Tuning the density of LiCoO2 (R-3m) through the share of Co replaced by In

For LiCoO2 (R-3m), I determine with PBE+U calculations in the unnamed plane-wave code the share of Co replaced by In at which the density comes to 5.541 g/cm³ within 0.050 g/cm³. For this question I was limited to 0, 33.3, 66.7 and 100 %.

My first run, at 33.3 %, gives 5.198 g/cm³. The value so far falls short of the target. To find the right direction, I make a second run at 66.7 % and find 5.414 g/cm³. Following a straight line through the last two runs, the target should lie near 86 %. The nearest available setting, 100 %, gives 5.649 g/cm³. The search ended without a match. Between the adjacent settings 66.7 % and 100 %, the result passes through 5.541 g/cm³, but neither run falls within the tolerance. Of the two, 100 % comes closest with 5.649 g/cm³. Interpolating linearly, I estimate that the target corresponds to about 85 %.